Screening crystals with the fluorite structure by maximum zone-centre phonon frequency without LO shift

The maximum zone-centre phonon frequency without LO shift of 16 crystals with the fluorite structure is not yet known. One with 1339 cm⁻¹, within 50 cm⁻¹, is wanted. They are calculated one at a time with LDA in GPAW.

The candidates and their mean nearest-neighbour distances from earlier calculations are listed in the table.

```
candidate  mean nearest-neighbour distance (Å)
NiSi2                                    2.320
SrF2                                     2.450
PdSi2                                    2.478
CoCu2                                    2.318
TiH2                                     1.880
PtSn2                                    2.769
RuSi2                                    2.428
PtSi2                                    2.484
TaH2                                     1.934
ZrH2                                     2.045
VH2                                      1.791
CoSi2                                    2.289
TiSi2                                    2.527
PtGe2                                    2.578
PbF2                                     2.511
AuSn2                                    2.864
```

Earlier results for crystals with the fluorite structure show that a larger mean nearest-neighbour distance mostly goes with a lower maximum zone-centre phonon frequency without LO shift. This guides the choice among the candidates.

The search starts with AuSn2, whose maximum zone-centre phonon frequency without LO shift is 109 cm⁻¹. Since this falls short of the target, the search moves to a smaller mean nearest-neighbour distance. ZrH2 has 2.045 Å and gives 1258 cm⁻¹. A straight line through the last two results puts the target at a mean nearest-neighbour distance of about 1.987 Å. Of the candidates left, TaH2 is closest, at 1.934 Å. It gives 1339 cm⁻¹. This crystal is the one sought. No further candidates need checking.